# Finding the biaxial strain in the (100) plane that gives Pt4SiGe3 (Pm) the wanted strain normal to the plane

This entry searches for the biaxial strain in the (100) plane at which the strain normal to the plane of Pt4SiGe3 (Pm) is -1.03 %, allowing 0.20 %. r2SCAN calculations in VASP supply the values. The calculations can be set up at -2, -1, +1 and +2 %, and at no other settings.

The run at -1 % comes out at 1.09 %. So far the result is too high. It is known that a crystal that is stretched in a plane usually gets thinner across it. That points to +1 % as the next setting, and it gives -1.04 %. This lies within the tolerance of the target, so the search ends here. Interpolated between the runs, -1.03 % exactly corresponds to roughly +0.99 %.